Adjustment of number of layers to obtain a prescribed ionisation energy for GaS (P6_3/mmc)

It is to be determined at which number of layers the ionisation energy of GaS (P6_3/mmc) reaches 5.787 eV, within 0.030 eV. This is answered by calculations with LDA in CP2K 2026.2. Calculations can be performed only at 1, 2, 3 and 4 layers.

The first run is made at 1 layer and gives 6.317 eV.

With the first run made at a limit of the range and its value too high, settings on only one side are left for consideration. 3 layers is selected next. The result is 5.772 eV.

With this result inside the tolerance, the search is complete after two runs.